The question here is at which strain along [110] under uniaxial stress the density of GaIn3P4 (P-43m) reaches 4.694 g/cm³, within 0.004 g/cm³. I answered it with PBEsol calculations in Quantum ESPRESSO 7.5. I should say that runs are possible at -3.6, -2.4, -1.2 and 0 % and at nothing in between.

I started at 0 %, which gave 4.671 g/cm³. Up to now the value is too low. It is known that stretching a crystal usually lowers its density. Following that, the search moves on to -1.2 %, where the result is 4.696 g/cm³. That meets the target within the tolerance, so there was no need to go further. In all, the search used two runs. Interpolating between the runs, exactly 4.694 g/cm³ would be reached at about -1.10 %.